Which of these 11 crystals that contain molybdenum has a maximum zone-centre phonon frequency without LO shift of 795.6 cm⁻¹, within 20.0 cm⁻¹? The maximum zone-centre phonon frequency without LO shift is calculated for one candidate at a time with PET-MAD-S 1.6 in UPET 0.3.1.

We have the mean nearest-neighbour distance for all candidates from earlier calculations. They are listed here.

```
candidate	structure	mean nearest-neighbour distance (Å)
W2Mo	CdI2 type	2.7366
MgMoO4	I4_1/a	1.8457
MoC	rock salt	2.1846
NbMoAs4	Cm	2.5814
WMoC	P3m1	2.1111
TaMo5	P2/m	2.7292
WMo6	Fmmm	2.7370
TaWMo2	Heusler	2.7658
In2MoB2	Imm2	2.0973
Ta2MoN3	P-6m2	2.2000
HfMoSiC	R3m	2.2891
```

Earlier results for crystals that contain molybdenum show that those with a larger mean nearest-neighbour distance mostly have a lower maximum zone-centre phonon frequency without LO shift. We use this to choose the next candidate.

We start with MgMoO4 and get 854.8 cm⁻¹.

Since the result is too high, we turn to In2MoB2, which has a larger mean nearest-neighbour distance (2.0973 Å). It gives 792.2 cm⁻¹.

Found it after two runs. The search ends.